Screening crystals of space group P-3m1 that contain tungsten for a target mean nearest-neighbour distance

This page tracks a search through 15 crystals of space group P-3m1 that contain tungsten for a mean nearest-neighbour distance of 2.76 Å within 0.03 Å, with each candidate calculated separately in SIESTA at the LDA level.

The following table lists the mean atomic mass of all candidates, which is already available.

```
candidate   mean atomic mass (u)
W2MoO9                     50.64
WMoS4                      68.01
WMoN2                      76.95
ReW2O9                     58.16
WTeSe                     130.14
WMo2                      125.25
Ta2W                      181.91
TiAlWC                     67.67
PdWTe4                    133.44
WMo2N3                     69.63
WMoC2                      75.95
WTeS                      114.50
VWN2                       65.70
Ti3Al2W3C4                 66.43
Nb2W                      123.22
```

The choice is guided by a pattern seen in earlier results for crystals of space group P-3m1 that contain tungsten: a higher mean atomic mass mostly comes with a larger mean nearest-neighbour distance.

1. A first calculation for WMoS4 gives a mean nearest-neighbour distance of 2.39 Å.
2. Below target. A candidate with a higher mean atomic mass is taken: WTeS, mean atomic mass = 114.50 u, giving 2.51 Å.
3. Below target. The next choice is PdWTe4, with a higher mean atomic mass of 133.44 u. Its result is 2.71 Å.
4. Because the result is too low, we choose Ta2W next, whose mean atomic mass of 181.91 u is higher. Its value is 2.76 Å.

This is the crystal we were looking for, so the search ends here, after four runs.